The aim is to identify which of 14 crystals that contain aluminium has a formation energy of -3.25 eV/atom, within 0.10 eV/atom. The formation energy is calculated for one candidate at a time with PBE in CP2K 2026.2.

Earlier calculations provide the volume per atom for every candidate, as shown below.

```
candidate,volume per atom (Å³)
Al3Ga2Sb2As2P (Cm),25.66
Al5BP3N3 (Cm),14.19
AlGa3In4N8 (Pm),13.84
Zr4AlPb (P-6m2),22.22
TiAlCoNi (P4mm),12.80
Al10CoMo (R-3),15.14
La2YAl3O9 (Cmmm),10.82
Sc5Al2P7 (C2/m),18.22
AlNi2W (Heusler),12.89
CaAl4O7 (C2/c),12.80
Al2Ga2Sb3P (R3m),27.95
Na2ZrAlBO6 (R3m),13.40
ScAlO3 (R3c),10.03
Al4BiSbP2 (Pmm2),25.79
```

In earlier results for crystals that contain aluminium, the volume per atom and the formation energy mostly rise together: a larger volume per atom goes with a higher formation energy. This trend is used in selecting the next candidate. Starting with Al3Ga2Sb2As2P, a value of -0.33 eV/atom was obtained. To bring the value down, the search moved to a smaller volume per atom: La2YAl3O9, with 10.82 Å³, gave -3.21 eV/atom. The target is met by La2YAl3O9, at -3.21 eV/atom. The search required two runs.